Target minimum direct gap of SiGeN2O (P2_1) and the corresponding biaxial strain in the (010) plane

The task is to find the biaxial strain in the (010) plane at which the minimum direct gap of SiGeN2O (P2_1) reaches 4.06 eV, to within 0.02 eV. Calculations with PBEsol in Quantum ESPRESSO are used to answer it. For this study, calculations are possible at -1.5, -0.75, 0, +0.75 and +1.5 % and at no other setting.

Starting at 0 %, the value obtained is 3.83 eV. The value is below the target. With only one point the direction is unknown, so we tried +0.75 %, which gives 3.71 eV. The last two runs, joined by a straight line, point to about -1.44 %. The run at -1.5 %, the nearest available, gives 4.05 eV. This meets the target of 4.06 eV within tolerance. The search is complete after three runs.